At what pressure does the lattice parameter b of MgZnCd2Te4 (Pm) reach 4.4636 Å within 0.0090 Å? Runs with r2SCAN in VASP settle this. Calculations are available only at 0, 1.5, 3, 4.5 and 6 GPa, so the answer must be chosen from these settings.

The first run, at 0 GPa, gives 4.5376 Å. The value so far is too high. Since pressure usually shortens the lattice parameters, the next run uses 1.5 GPa, which gives 4.4865 Å. The change was in the right direction yet fell short, and 4.5 GPa is tried next, with 4.4015 Å as the result. A linear estimate from the last two results puts the target at about 2.3 GPa, so the run is made at 3 GPa, the closest setting available, and gives 4.4420 Å. The target of 4.4636 Å falls between the results for the neighbouring settings 1.5 GPa and 3 GPa, yet both miss it by more than the tolerance. The nearest result is 4.4420 Å for 3 GPa. Linear interpolation places the target at about 2.3 GPa.